Matching a required net spin moment per atom within a set of crystals that contain iron

Among 8 crystals that contain iron, a crystal with a net spin moment per atom of 0.6 μB (tolerance 0.1 μB) was sought. Each candidate was calculated in turn with WC in FLEUR. The crystal structures had been relaxed with PBEsol beforehand.

The density of states near the Fermi level of each candidate was already known from earlier calculations and is listed below.

```
candidate    structure  DOS within 0.2 eV of the Fermi level (states/eV per atom)
FeAs         NiAs type                                                      0.867
Fe3Co3Pt2         Pmmm                                                      1.061
VFeRu2         Heusler                                                      0.979
BiFeO3             R3c                                                      0.602
FeNi3             R-3m                                                      1.222
Fe2Ni             Cmme                                                      1.074
Fe2CoNi2Pt3       Cmmm                                                      0.685
LaFeNi4          P-6m2                                                      0.997
```

The choice was guided by earlier results for crystals that contain iron, among which a higher density of states near the Fermi level mostly went with a larger net spin moment per atom.

The first candidate was Fe2CoNi2Pt3, with a net spin moment per atom of 1.3 μB. To bring the value down, a lower density of states near the Fermi level was needed. BiFeO3, at 0.602 states/eV per atom, was calculated and returned 0.6 μB. This crystal matched the requirement, and the search ended after two runs.